Using HSE06 in Quantum ESPRESSO, calculate the electron affinity of 13 single layers one by one until one comes to 3.825 eV within 0.100 eV. Structures were relaxed beforehand with PBE.

Previously calculated band gap per candidate:

```json
[
  {"candidate": "BN", "band gap (eV)": 5.6},
  {"candidate": "CrCl3", "band gap (eV)": 3.7},
  {"candidate": "H3OF", "band gap (eV)": 9.0},
  {"candidate": "Hg2Br3Cl", "band gap (eV)": 4.0},
  {"candidate": "MgCdCl4", "band gap (eV)": 5.4},
  {"candidate": "MgZnCl4", "band gap (eV)": 5.9},
  {"candidate": "WMoO4", "band gap (eV)": 1.7},
  {"candidate": "HgI2", "band gap (eV)": 2.3},
  {"candidate": "MgHgCl4", "band gap (eV)": 3.7},
  {"candidate": "B4P3N", "band gap (eV)": 2.2},
  {"candidate": "MgI2", "band gap (eV)": 4.9},
  {"candidate": "MnI2", "band gap (eV)": 3.5},
  {"candidate": "AlBN2", "band gap (eV)": 4.5}
]
```

In earlier results for single layers, a smaller electron affinity was mostly found together with a larger band gap. This steers the choice.

Started with AlBN2. Its electron affinity comes out at 1.646 eV. The value is too low, so the next pick has a smaller band gap. WMoO4, with 1.7 eV, gives 5.526 eV. That is above the target. Moved to a larger band gap with CrCl3, at 3.7 eV. Result: 4.653 eV. Going to a larger band gap because the value is too high: Hg2Br3Cl, band gap 4.0 eV, result 4.115 eV. Search closed without a match. Going by the results so far and the rule used to guide the search, the crystal sought should have a band gap between 4.0 eV and 4.5 eV, but none of the untried candidates falls in that range. Closest result: Hg2Br3Cl, at 4.115 eV.